# Search for a target band gap among crystals of three elements

Calculations with HSE06@PBE in GPAW, made for one candidate at a time, are used to identify which of 14 crystals of three elements has a band gap of 5.151 eV, within 0.200 eV. For the relaxation of the structures, which was done first, PBE was used. For all candidates, the mean atomic mass is known already, as listed here.

```
candidate         structure  mean atomic mass (u)
HfSnO4                 P2/c                  60.2
GeSeS                    Cc                  61.2
CaMoO4               I4_1/a                  33.3
ZnSnH6                 Imma                  23.8
Al5As2P3               Imm2                  37.8
MgSiO3                 C2/c                  20.1
LiMgF3     cubic perovskite                  17.6
LiTaO3                  R-3                  47.2
SrMg2Bi2              P-3m1                 110.8
SrPSe3               P2_1/c                  71.1
Cd4TeSe3                 Cm                 101.8
Y2Si2O7                C2/m                  31.5
InAlN2                P-6m2                  42.5
Al3Sb2As              I-4m2                  66.6
```

Earlier results for crystals of three elements show that those with a higher mean atomic mass mostly have a smaller band gap, and this guides the choice.

1. For the first candidate, Al5As2P3, the band gap comes out as 2.149 eV.
2. This is too low, so a crystal with a lower mean atomic mass comes next: LiMgF3, whose mean atomic mass is 17.6 u. It gives 5.627 eV.
3. According to a linear estimate from the last two results, the target corresponds to a mean atomic mass of about 20.4 u. The nearest remaining candidate is MgSiO3, at 20.1 u, which yields 6.329 eV.
4. Against expectation from the mean atomic mass, the value for MgSiO3 lies further from the target. Other factors evidently play a part, and the search continues. Because the last result is too high, CaMoO4 is chosen next for its higher mean atomic mass, 33.3 u. It yields 5.205 eV.

That crystal meets the target of 5.151 eV, and the search stops here.